The task is to find, among 8 crystals that contain vanadium, a crystal whose formation energy is −1.03 eV/atom within 0.03 eV/atom. The calculations use MACE-MPA-0 in MACE 0.3.16. They are done one candidate at a time.

Earlier calculations give the volume per atom of each candidate. The table lists these values.

| candidate | volume per atom (Å³) |
|---|---|
| V2Mn3Ga2Co (R3m) | 12.3 |
| TaVC2 (P-3m1) | 10.6 |
| HfV (CsCl type) | 18.1 |
| NbV4N5 (R-3m) | 9.0 |
| VMoGe3As (Cm) | 15.3 |
| VCoS4 (Cmmm) | 16.0 |
| NbVCN (R3m) | 10.1 |
| V6PdPt (Pm-3) | 13.8 |

Earlier results for crystals that contain vanadium show a trend. Those with a larger volume per atom mostly have a higher formation energy. We use this to guide the choice.

Starting with VMoGe3As, we obtain −0.11 eV/atom.

The result is too high. NbVCN has a smaller volume per atom, namely 10.1 Å³. It comes out at −0.74 eV/atom.

Too high. The next choice is NbV4N5, whose volume per atom is smaller, at 9.0 Å³. Its result is −1.02 eV/atom.

This crystal is the one sought. The search took three runs.